Finding the biaxial strain in the (001) plane at which Na2Ti2Sb2O (I4/mmm) reaches a target strain normal to the plane

At what biaxial strain in the (001) plane is the strain normal to the plane of Na2Ti2Sb2O (I4/mmm) 1.027 %, to within 0.200 %? We find out with MACE-MPA-0 calculations in MACE. Runs are possible only at -2.4, -1.2, +1.2 and +2.4 %.

We start at -2.4 % and get 2.143 %. Because a crystal that is stretched in a plane usually gets thinner across it, a value that is too high calls for a step toward +1.2 %. That run yields -1.193 %.

A straight line through the last two runs reaches the target near -1.2 %. The nearest available setting is -1.2 %, which gives 1.071 %. With this result inside the tolerance, the search ends. It takes three runs in all.